**Searching among crystals that contain oxygen for a given mean nearest-neighbour distance**

Our task is to find, among 10 crystals that contain oxygen, a crystal whose mean nearest-neighbour distance equals 1.98 Å within 0.01 Å. Calculations with r2SCAN in the unnamed plane-wave code are carried out for one candidate at a time.

The known values of the mean atomic mass for the candidates are given in the following table.

<table>
<tr><th>candidate</th><th>mean atomic mass (u)</th></tr>
<tr><td>SrCa5V4O14 (Amm2)</td><td>29.82</td></tr>
<tr><td>Ba2CaTi4PbO12 (Fmm2)</td><td>45.27</td></tr>
<tr><td>La3NbO7 (Cmcm)</td><td>56.51</td></tr>
<tr><td>Ba3TiTa2O9 (P-3m1)</td><td>64.38</td></tr>
<tr><td>Ca2Ti2SO5 (Fmm2)</td><td>28.79</td></tr>
<tr><td>InAgSO (P2/m)</td><td>67.69</td></tr>
<tr><td>Cu2O (P4_32_12)</td><td>47.70</td></tr>
<tr><td>BaPbO3 (R3m)</td><td>78.51</td></tr>
<tr><td>Ba2HfTiO6 (P4/mmm)</td><td>59.70</td></tr>
<tr><td>Ca2CuCl2O2 (I4/mmm)</td><td>35.23</td></tr>
</table>

Earlier results for crystals that contain oxygen show that those with a higher mean atomic mass mostly have a larger mean nearest-neighbour distance as well. This guides the choice of the next candidate.

The first calculation, for Ba2HfTiO6, yields a mean nearest-neighbour distance of 2.18 Å. The result exceeds the target. We therefore turn to Ca2CuCl2O2, whose mean atomic mass is lower at 35.23 u, and obtain 2.32 Å. Contrary to the guide, the value for Ca2CuCl2O2 departs from the target. The mean atomic mass does not account for everything, and the search is continued. Since the value is too high, the next candidate should have a lower mean atomic mass. We choose Ca2Ti2SO5 (28.79 u), which gives 1.98 Å. The value is within the tolerance of the target, and this crystal is the one sought.